Using FLEUR with LDA (VWN), we search for the strain along [110] under uniaxial stress that brings the band gap of SiO2 (rutile) to 5.202 eV within 0.020 eV. The crystal structures were relaxed beforehand with PBEsol. Runs can be carried out only at 0, +1.5, +3 and +4.5 %, with no intermediate settings.

The first run, at 0 %, gives 5.350 eV. The opening run at the edge of the range produced a value that is too high. With one side excluded, the search continues at +1.5 %, which yields 5.208 eV. This lies within the tolerance, and the search ends after two runs.